### Thickness of a film with (111) faces as a means of setting the mean nearest-neighbour distance of Ni (fcc)

We determine the thickness of a film with (111) faces at which the mean nearest-neighbour distance of Ni (fcc) reaches 2.4327 Å to within 0.0010 Å, using WC calculations in GPAW 26.7.0. Runs are available exclusively at 4.1, 6.1, 8.1 and 10.2 Å, and no intermediate settings were examined.

Starting at 4.1 Å, we obtain 2.4135 Å.

Because the first run, performed at the limiting setting, fell short of the target, the search is confined to one side, and 6.1 Å is evaluated next, yielding 2.4328 Å. The result agrees with 2.4327 Å to within the tolerance, so the search ends here, after two runs in total.